Problem: find the pressure at which the static permittivity of Y2ScAlO6 (P-6m2) reaches 18.3 within 0.1. The static permittivity is calculated with PBEsol in VASP. Calculations are available only at the following settings: 0, 1.5, 3 and 6 GPa.

Run 1: at 0 GPa, result 18.6. With 1.5 GPa, the next run gives 18.2. This setting was chosen because the first run, made at the outermost available setting, gave a value above the target, which leaves settings on one side only. The tolerance is met, and no further runs are needed. The search took two runs. By interpolation, the setting for exactly 18.3 is about 1.12 GPa.